# Choosing the biaxial strain in the (001) plane at which WMoTe4 (P2_1/m) attains a required density

We want the biaxial strain in the (001) plane at which WMoTe4 (P2_1/m) has a density of 8.308 g/cm³, within 0.020 g/cm³. To find it, runs are made with rVV10 in the unnamed code. The choice of settings is limited to -2.4, -1.2, 0, +1.2 and +2.4 %, and no further values can be calculated.

The search starts at 0 %. The result there is 8.125 g/cm³. So far the result is too low. Given that stretching a crystal usually lowers its density, the setting on the side indicated is -2.4 %, and it yields 8.306 g/cm³. The result falls within the tolerance, so no further runs are needed. In all, two runs were made.